For Si6GeSn (Amm2), which strain along [010] under uniaxial stress brings the volume per atom to 22.240 Å³, give or take 0.020 Å³? We find out by running PET-MAD-S 1.6 in UPET. Calculations can be done at -1.6, -0.8, 0, +0.8 and +1.6 % and at no other settings.

A first run at 0 % comes out at 22.144 Å³.

The current value is too low. From physics, stretching a crystal usually gives it more volume, so the search moves on to +0.8 %. The result is 22.227 Å³.

That meets the target, so we stop after two runs.